The aim is to find the share of Sb replaced by As at which the bulk modulus of GaSb (zinc blende) reaches 64 GPa, to within 1 GPa. This is answered with PBEsol calculations in GPAW. The set of permitted settings is limited to 0, 25, 50, 75 and 100 %, and any run must use one of these.

A first calculation at 100 % returns 71 GPa.

The first run was made at one end of the range of settings, and its value came out too high. Only settings on one side of it therefore remain, so 75 % was run next, giving 64 GPa. That lies within tolerance of the target of 64 GPa, and the search stops after two runs.